## Finding a crystal with a target maximum atomic spin moment among crystals that contain palladium

The task is to find, among 13 crystals that contain palladium, a crystal with a maximum atomic spin moment of 3.9 μB within 0.1 μB. We calculate one candidate after another with revPBE, using SIESTA. For the geometry, we rely on a prior relaxation with PBE.

From earlier calculations, I already know the density of states near the Fermi level of every candidate:

| candidate | DOS within 0.2 eV of the Fermi level (states/eV per atom) |
|---|---|
| Fe5Pd (P-6m2) | 1.2 |
| Ni5Pd (P-6m2) | 2.1 |
| MnCoPd2 (Cm) | 0.7 |
| Co5Pd (P-6m2) | 0.9 |
| Fe4Pd (I4/mmm) | 0.9 |
| Fe3Co2Pd (Cmmm) | 0.9 |
| Ni3Pd (C2/m) | 1.7 |
| FePd (R-3m) | 0.9 |
| MnNi6Pd (P4/mmm) | 1.3 |
| VPd2Pb (Heusler) | 1.0 |
| Ni3Pd (P4/mmm) | 1.7 |
| CoNiPd2 (Cm) | 1.2 |
| CoPd2Pt (Cm) | 1.1 |

The choice follows a trend from earlier results. In crystals that contain palladium, the maximum atomic spin moment is mostly smaller when the density of states near the Fermi level is higher.

Our first calculation treats Ni5Pd and gives a maximum atomic spin moment of 0.7 μB.

To raise the result, we look for a crystal with a lower density of states near the Fermi level. Fe4Pd, at 0.9 states/eV per atom, gives 2.9 μB.

With the result below the target, we turn to a lower density of states near the Fermi level. The candidate MnCoPd2 has a density of states near the Fermi level of 0.7 states/eV per atom and gives 3.9 μB.

This matches 3.9 μB within the tolerance, so the search ends here after three runs.